This search looked for the thickness of a film with (10-10) faces that brought the band gap of InP (wurtzite) to 1.73 eV, with a tolerance of 0.04 eV, using LDA in VASP. Runs were possible only at the following settings: 3.6, 7.1, 10.7 and 14.2 Å.

The search began at 7.1 Å, which gave 1.15 eV. The value was below the target. Since one run gave no direction, a second run followed at 10.7 Å, giving 1.00 eV. The previous step moved away from the target, so the search turned to 3.6 Å, on the other side. This gave 1.71 eV. With the result within the tolerance around the target of 1.73 eV, the search was complete after three runs.